I looked for a crystal among 12 crystals that contain gallium whose elastic constant C33 is 140.59 GPa to within 10.00 GPa, computing one at a time with PBE in the unnamed plane-wave code. Here are the candidates with their mean nearest-neighbour distance, taken from earlier calculations:

<table>
<tr><th>candidate</th><th>structure</th><th>mean nearest-neighbour distance (Å)</th></tr>
<tr><td>GaIn2Sb2P</td><td>P3m1</td><td>2.649</td></tr>
<tr><td>Y2ScGaN4</td><td>R-3m</td><td>2.302</td></tr>
<tr><td>GaBP2</td><td>P3m1</td><td>2.091</td></tr>
<tr><td>ScGaO3</td><td>R32</td><td>2.012</td></tr>
<tr><td>ScGaCu2O4</td><td>P-3m1</td><td>1.906</td></tr>
<tr><td>Al2Ga3As4P</td><td>R3m</td><td>2.450</td></tr>
<tr><td>SrAl2GaSi</td><td>P-3m1</td><td>2.701</td></tr>
<tr><td>Ga2AsP</td><td>R3m</td><td>2.416</td></tr>
<tr><td>LuGaIn2O6</td><td>P-6m2</td><td>2.091</td></tr>
<tr><td>Ba2GaSbO6</td><td>P4/mmm</td><td>2.166</td></tr>
<tr><td>GaInCu2O4</td><td>P-3m1</td><td>1.922</td></tr>
<tr><td>AlGa2As2N</td><td>P3m1</td><td>2.222</td></tr>
</table>

Going by past results for crystals that contain gallium, those with a larger mean nearest-neighbour distance mostly show a lower elastic constant C33, and the candidate is chosen accordingly. AlGa2As2N goes first and gives an elastic constant C33 of 177.90 GPa. Too high. A larger mean nearest-neighbour distance should help, so Y2ScGaN4 (2.302 Å) comes next and yields 343.88 GPa. The result of Y2ScGaN4 moved away from the target, so the mean nearest-neighbour distance is only part of the picture. Since the value is too high, the next candidate is SrAl2GaSi, whose mean nearest-neighbour distance is larger (2.701 Å). Result: 86.08 GPa. By a linear estimate the target needs a mean nearest-neighbour distance of about 2.617 Å. I ran GaIn2Sb2P (2.649 Å), the nearest remaining, and got 90.38 GPa. Fell short. Next, Al2Ga3As4P, whose mean nearest-neighbour distance is smaller at 2.450 Å, gives 137.80 GPa. That is the one, so no further candidates need to be checked.